We look for a crystal with a band gap of 1.7 eV, give or take 0.1 eV, among 8 crystals that contain aluminium. The calculations use PBE in VASP 6.6.1 and are done for one candidate at a time.

We start from known values. The formation energy of each candidate has been calculated before, and the table shows the results.

```
candidate,structure,formation energy (eV/atom)
Al2CoCu2,Imm2,-0.150
Al3B3Bi2SbAs3,Cm,0.131
Al2CS,P3m1,-0.475
Ti4Al7Co,Pmmm,-0.406
Y2ScAl3N6,C2/m,-1.313
Al2Ga3In3Sb8,P3m1,-0.119
Mg2TaAlO6,P4/mmm,-2.501
Al3BP4,P-43m,-0.418
```

Since earlier results for crystals that contain aluminium show the band gap mostly falling as the formation energy rises, we choose candidates with this in mind.

We start with Al3BP4. The calculation gives 1.0 eV.

The result is below the target. The next candidate should have a lower formation energy, so we take Y2ScAl3N6 (-1.313 eV/atom) and obtain 0.8 eV.

The result for Y2ScAl3N6 moved away from the target, against the rule of thumb. So the formation energy is not all that counts, and we continue. We are below the target, so we move to Mg2TaAlO6, with a lower formation energy of -2.501 eV/atom. Its result is 1.7 eV.

This crystal meets the requirement, and we stop here after three runs.